Calculations with PBE0 in VASP 6.6.1 were used to find the shear strain between [110] and [001] at which the band gap of SiGe (zinc blende) came to 1.585 eV, to within 0.020 eV. Before these calculations, all structures had been relaxed with r2SCAN. Runs were available for 0, +1.8, +3.6 and +5.4 %, and only for these.

The run at 0 % came first and yielded 1.811 eV.

The value from the first run was too high. That run had used an extreme setting, so all remaining settings lay on one side of it, and +3.6 % came next, giving 1.598 eV.

With this the target of 1.585 eV was met within the tolerance, and the search stopped.